**Finding the biaxial strain in the (100) plane that gives SiGe2Sn (Cm) the wanted density**

Calculations with GPAW at the PBEsol level are employed to determine the biaxial strain in the (100) plane at which the density of SiGe2Sn (Cm) equals 4.975 g/cm³ within 0.010 g/cm³. Only the settings -3, -2, -1 and 0 % are accessible to the calculations, which restricts the comparison to these points.

The search begins at 0 %, where the result is 4.904 g/cm³. The result so far was too low, and since stretching a crystal usually lowers its density, the next run used −1 %, which gave 4.977 g/cm³. The result is therefore close enough to the target, and the search concluded after two runs. Interpolated between the runs, the setting for a value of precisely 4.975 g/cm³ is about −0.97 %.